One at a time, candidates from 9 films with (010) faces that contain nitrogen are calculated with PBE in VASP 6.6.1 until one shows an ionisation energy of 4.027 eV, within 0.060 eV. Earlier calculations give the band gap of each candidate, as listed below.

```
candidate      crystal structure    film  band gap (eV)
ScAlGaN3(010)               Imm2   4.4 Å          1.833
Ga2InN3(010)                  Cm  10.0 Å          0.823
InAlN2(010)               Pmc2_1  17.4 Å          0.894
AlB2N3(010)                   Cm   5.3 Å          2.511
GaAlN2(010)                   Cm   4.8 Å          1.524
In3AsPN(010)                  Cm   6.1 Å          0.701
AlAuC2N4(010)               C2/m   4.8 Å          2.585
Sc5InN6(010)                Cmmm  20.5 Å          0.350
YSc2N3(010)                 Immm   9.4 Å          0.150
```

Since earlier results for films with (010) faces that contain nitrogen mostly pair a larger band gap with a higher ionisation energy, the candidates are chosen accordingly.

1. The calculation for the first candidate, Ga2InN3(010), yields 5.273 eV.
2. To bring the value down, a crystal with a smaller band gap is needed. YSc2N3(010), with 0.150 eV, gives 3.317 eV.
3. A straight line through the last two results puts the target at a band gap of about 0.394 eV. Among the crystals left, Sc5InN6(010) comes nearest, with 0.350 eV, and it gives 3.921 eV.
4. To raise the value, a crystal with a larger band gap is needed. In3AsPN(010), with 0.701 eV, gives 5.048 eV.

After four runs, the search closes without a crystal of the required kind. The rule applied throughout, together with the values obtained, points to a band gap between 0.350 eV and 0.701 eV, yet no remaining candidate lies in that range. Of the computed crystals, Sc5InN6(010) comes nearest, with 3.921 eV.